The search is among 8 films with (10-10) faces. The target is an ionisation energy of 5.858 eV, within 0.030 eV. Calculations are made singly, with PW91 in GPAW 26.7.0. Before these calculations, the structures had been relaxed with PBE. Earlier calculations give the following values of band gap for the candidates.

```
candidate           crystal structure                     film  band gap (eV)
ZnTe(10-10)                  wurtzite                    3.8 Å           2.08
CdZnS2(10-10)                  P6_3mc                    3.5 Å           2.13
MgTe(10-10)                  wurtzite                    4.0 Å           2.85
AlN(10-10)                          –  14 Å, Al at the surface           2.70
CdTe(10-10)                  wurtzite                    8.1 Å           1.43
Al2GaB3P3N3(10-10)               P31m                    9.6 Å           1.59
Al4InN5(10-10)                      –  14 Å, In at the surface           0.71
Ga5InAs3P3(10-10)                P31m                    6.0 Å           1.00
```

The choice is guided by earlier results for films with (10-10) faces. In these, a larger band gap mostly went with a higher ionisation energy.

The search begins with Al4InN5(10-10). It gives 4.740 eV. The value is too low. The next candidate, MgTe(10-10), has a larger band gap (2.85 eV). For it, 5.861 eV is obtained. This crystal meets the requirement. The search is finished after two runs.